We look among 10 crystals of space group Fm-3m for one whose linear thermal expansion coefficient at 300 K is 18 ×10⁻⁶/K, to within 1 ×10⁻⁶/K. Each candidate is calculated separately with PBEsol in VASP. From earlier calculations, the formation energy of each candidate is already known:

```
candidate  formation energy (eV/atom)
NbW3                           -0.072
V3W                            -0.044
Ta3V                            0.053
Sc6InSnB2                      -0.532
V3Mo                           -0.067
CrW3                            0.061
Ba2ZnWO6                       -2.570
Ba2NbAlO6                      -3.108
RbKMg2F6                       -3.305
V3Cr                           -0.037
```

Earlier results for crystals of space group Fm-3m show that those with a higher formation energy mostly have a smaller linear thermal expansion coefficient at 300 K. That guides the choice here.

The first crystal calculated is Sc6InSnB2. Result: 9 ×10⁻⁶/K.

The result is below the target, so we move to a lower formation energy. Ba2NbAlO6 has -3.108 eV/atom and gives 9 ×10⁻⁶/K.

The value falls short. A lower formation energy should help, so RbKMg2F6, at -3.305 eV/atom. It gives 19 ×10⁻⁶/K.

That matches the target of 18 ×10⁻⁶/K, so this crystal is the one, found after three runs.